Which of 11 crystals that contain aluminium has a band gap of 2.15 eV, within 0.30 eV? The band gap is calculated for one candidate at a time with HSE06@PBE in GPAW 26.7.0. The calculations start from structures relaxed with another method, r2SCAN. The candidates and their known mean atomic masses appear in the table.

```
candidate,mean atomic mass (u)
Zn4AlInO7 (P6_3/mmc),39.6
KZr2AlO6 (Amm2),34.5
AlGa2As2P (Cm),57.9
RbAlF4 (P4/mbm),31.4
LaLuAl2O6 (P4/mmm),46.4
Al3Ga2P4N (Imm2),35.8
AlGa3Cd2S8 (C2),51.2
CsAlF4 (I-4m2),39.3
MgZn5Al4N8 (C2),31.7
LaTa2AlSe8 (C2),96.6
Al2Ga3InAs6 (Pm),69.0
```

Among crystals that contain aluminium, a higher mean atomic mass has in earlier results mostly gone together with a smaller band gap. The search draws on this tendency. Starting with Zn4AlInO7, we obtain 3.10 eV. The value lies above the target. A higher mean atomic mass is called for, and LaLuAl2O6, at 46.4 u, gives 4.94 eV. Contrary to the rule of thumb, LaLuAl2O6 takes the result further from the target. Other factors besides the mean atomic mass must play a part. We go on. The next candidate, Al2Ga3InAs6, has a higher mean atomic mass of 69.0 u, since the last result was too high. It gives 1.36 eV. A linear estimate gives a mean atomic mass of about 64.0 u for the target. Of the candidates left, AlGa2As2P lies closest, at 57.9 u. It gives 2.09 eV. The result falls within the tolerance around the target. This crystal is therefore the one looked for, found after four runs.